### Screening crystals that contain cobalt for a target value of the mean nearest-neighbour distance

From 13 crystals that contain cobalt, a crystal is to be identified whose mean nearest-neighbour distance is 2.66 Å, within 0.02 Å. The mean nearest-neighbour distance is obtained one candidate at a time from PET-OMat-S calculations in UPET.

Already known for all candidates is the mean atomic mass, listed in the table below.

| candidate | structure | mean atomic mass (u) |
|---|---|---|
| Co2Ni5Pt | P4/mmm | 76 |
| ScInCo6N2 | P4/mmm | 54 |
| Al8CoCuRh2 | Cmmm | 45 |
| Ta2CoCu | P4/mmm | 121 |
| Co2NiB | Pnma | 47 |
| CoMo3 | P4/mmm | 87 |
| TaNbCo3Ru3 | P4mm | 94 |
| CoNiPt | P2/m | 104 |
| TiCo6Si2Ge4 | P-6m2 | 58 |
| Al5Co4Au | Cm | 57 |
| Co6NiPd | Pm | 65 |
| CoNiSi | P3m1 | 49 |
| Co6NiRu | Pm | 64 |

The choice is guided by earlier results for crystals that contain cobalt: where the mean atomic mass is higher, the mean nearest-neighbour distance is mostly larger as well. The first candidate is CoNiSi, whose mean nearest-neighbour distance comes out as 2.33 Å. The value is too low. Taking CoMo3 next, whose mean atomic mass is 87 u and thus higher, gives 2.67 Å. The search is thus complete: this crystal meets the requirement within the tolerance.